Among 10 crystals of space group P-3m1, I want the one whose formation energy comes to -1.586 eV/atom within 0.070 eV/atom. The formation energy is calculated with LDA in VASP 6.6.1, candidate by candidate.

Earlier calculations give the following mean nearest-neighbour distance for the candidates:

```
candidate   mean nearest-neighbour distance (Å)
MgBe2As2                                   2.36
HfNb2N3                                    2.20
BaSrPt2As2                                 2.74
MnPt2Se3                                   2.49
NbCrMo2N4                                  2.11
SnSiO4                                     1.72
Ba2LaRu3O9                                 2.12
Al2InN3                                    2.10
TiNbPb2Se6                                 2.65
CuPtSn2                                    2.64
```

I go by a trend from earlier results for crystals of space group P-3m1: the ones with a larger mean nearest-neighbour distance mostly also have a higher formation energy.

I begin with Ba2LaRu3O9 and get -2.264 eV/atom.

Too low, so next a crystal with a larger mean nearest-neighbour distance: MgBe2As2, at 2.36 Å. It gives -0.354 eV/atom.

Drawing a straight line through the last two points, I expect the target near a mean nearest-neighbour distance of 2.21 Å. I take HfNb2N3 (2.20 Å) and get -1.613 eV/atom.

This is the crystal sought. Search finished after three runs.